Which of 13 crystals of space group P2_1/m has a volume per atom of 17.64 Å³, within 1.00 Å³? The volume per atom is calculated for one candidate at a time with PBE in VASP.

The table below gives the mean atomic mass of every candidate, which is known in advance.

<table>
<tr><th>candidate</th><th>mean atomic mass (u)</th></tr>
<tr><td>InSb</td><td>118.3</td></tr>
<tr><td>BN</td><td>12.4</td></tr>
<tr><td>ScS</td><td>38.5</td></tr>
<tr><td>Ge2Sb2Se</td><td>93.6</td></tr>
<tr><td>Bi</td><td>209.0</td></tr>
<tr><td>Ag</td><td>107.9</td></tr>
<tr><td>RbPd</td><td>95.9</td></tr>
<tr><td>ZrNbTe3</td><td>113.4</td></tr>
<tr><td>Ga</td><td>69.7</td></tr>
<tr><td>Hf</td><td>178.5</td></tr>
<tr><td>Sn2PbO3</td><td>82.1</td></tr>
<tr><td>BaS</td><td>84.7</td></tr>
<tr><td>VAl2N3</td><td>24.5</td></tr>
</table>

For crystals of space group P2_1/m, earlier results suggest that the volume per atom is mostly larger where the mean atomic mass is higher. The choice of candidates follows this trend.

1. The first candidate is Hf, with a volume per atom of 22.38 Å³.
2. The result is above the target. The next candidate, ZrNbTe3, has a lower mean atomic mass of 113.4 u and gives 26.32 Å³.
3. This step, to ZrNbTe3, went against the rule of thumb and away from the target. The mean atomic mass is therefore not everything, and the search continues. Since the value is too high, the search turns to a lower mean atomic mass, choosing Ga (69.7 u). It gives 19.23 Å³.
4. A linear estimate places the target at a mean atomic mass of about 59.9 u. The nearest candidate still available is ScS, with 38.5 u, and its result is 17.81 Å³.

This crystal is the one that was looked for, so the search ends after four runs.